### Tuning the band gap of GaIn3Se4 (P3m1) by biaxial strain in the (0001) plane

For GaIn3Se4 (P3m1), the band gap depends on the biaxial strain in the (0001) plane. Using HSE06@PBE in GPAW 26.7.0, we search for the biaxial strain in the (0001) plane that gives 1.16 eV, within 0.03 eV. The crystal structures were relaxed beforehand with PBE+D3(BJ). Consider only -2, -1, 0 and +1 %, since runs at any other setting are not possible here.

The run at 0 % returns 0.95 eV. Too low. To learn which way to move, a second run follows at -1 %, giving 1.14 eV. The result is within the tolerance of the target value, so no further run is needed. The search took two runs.